**Thickness of a film with (110) faces as a control parameter for the surface energy of AlCo (CsCl type)**

For AlCo (CsCl type), the thickness of a film with (110) faces is sought at which the surface energy comes to 2.552 J/m², with a tolerance of 0.006 J/m². Each run is an LDA calculation in Quantum ESPRESSO. Calculations are available only at 3.9, 5.9, 7.9 and 9.9 Å.

A first calculation at 3.9 Å yields 2.659 J/m².

A value that is too high at the extreme setting of the range leaves only one direction open. The search continued with 7.9 Å and obtained 2.554 J/m². The result is close enough to 2.552 J/m² to lie within the tolerance, so the search stops here.